**Finding the biaxial strain in the (001) plane at which WMo (Cmmm) has the density we want**

Which biaxial strain in the (001) plane brings the density of WMo (Cmmm) to 14.845 g/cm³? We accept anything within 0.030 g/cm³. To find out, we run MACE-MPA-0 in MACE. The catch is that runs exist for -3.6, -2.4, -1.2 and 0 % and for nothing in between.

First try: 0 %. That gives 14.656 g/cm³. The value came out too low. What we know is that stretching a crystal usually lowers its density. So −1.2 % is the sensible next step. It gives 14.834 g/cm³. That is close enough to the target. The search took two runs.